# Which thickness of a film with (100) faces gives Cr2AlB2 (Cmmm) the density of states near the Fermi level we want?

For Cr2AlB2 (Cmmm), which thickness of a film with (100) faces gives a density of states near the Fermi level of 0.523 states/eV per atom, within 0.003 states/eV per atom? I find out by running PBEsol calculations in GPAW 26.7.0. For this exercise, runs are possible at 4.4, 5.8, 7.3 and 8.7 Å only.

I start at 5.8 Å and get 0.529 states/eV per atom. This is too high, and one run does not tell me which way to go. So I make a second run at 4.4 Å, which gives 0.813 states/eV per atom.

That step moved away from the target, so I switch to the other side, at 8.7 Å. It gives 0.508 states/eV per atom. The target lies between the results at 5.8 Å and 8.7 Å, so I try 7.3 Å, which lies between them. It gives 0.522 states/eV per atom. The result lies within the tolerance, so I am done after four runs.